Films that contain sulfur screened by electron affinity

Among 15 films that contain sulfur, a crystal with an electron affinity of 4.42 eV, within 0.10 eV, was sought. Candidates were calculated one after another with PBEsol in Quantum ESPRESSO 7.5. Values of the band gap, taken from earlier calculations, were available for all candidates and are listed below.

| candidate | crystal structure | film | band gap (eV) |
|---|---|---|---|
| Cs2HfS3(010) | P2_1/m | 3.9 Å | 2.480 |
| Cd2SeS(010) | Pmc2_1 | 7.3 Å | 1.294 |
| InS(001) | Pnnm | 3.9 Å | 1.413 |
| LiNbS3(11-20) | R-3 | 9.2 Å | 0.810 |
| Zr3S2O4(100) | – | 8 Å, S at the surface | 1.328 |
| Cu2S(001) | P4_32_12 | 10.4 Å | 1.030 |
| CdHgSeS(11-20) | R3m | 4.2 Å | 1.493 |
| PdPtS2(110) | Pmm2 | 15.1 Å | 0.186 |
| ZrSO(001) | P2_13 | 5.7 Å | 2.267 |
| CdHg2S3(11-20) | P3m1 | 8.3 Å | 0.946 |
| BaPbS2(11-20) | R-3m | 4.3 Å | 2.531 |
| MgCdSeS(11-20) | P3m1 | 8.3 Å | 2.292 |
| CdZnS2(110) | I-42d | 4.0 Å | 2.374 |
| Cd5Te2SeS2(11-20) | R3m | 8.7 Å | 1.351 |
| Hg3SeS2(110) | – | 12 Å, Se at the surface | 0.280 |

The choice of candidates followed earlier results for films that contain sulfur, in which a larger band gap mostly came with a smaller electron affinity.

MgCdSeS(11-20) was calculated first and gave 3.97 eV. This was too low, so a crystal with a smaller band gap came next: ZrSO(001), with 2.267 eV. It gave 3.21 eV. Against the rule of thumb, the result for ZrSO(001) lay further from the target than before. The band gap thus did not account for everything, and the search proceeded. Since the value was below the target, the search moved to a smaller band gap with InS(001), at 1.413 eV, which gave 4.15 eV. A straight line through the last two results put the target at a band gap of about 1.168 eV. Of the remaining candidates, Cd2SeS(010) (1.294 eV) came nearest and gave 4.36 eV. This crystal was the one sought, and no further candidates were examined.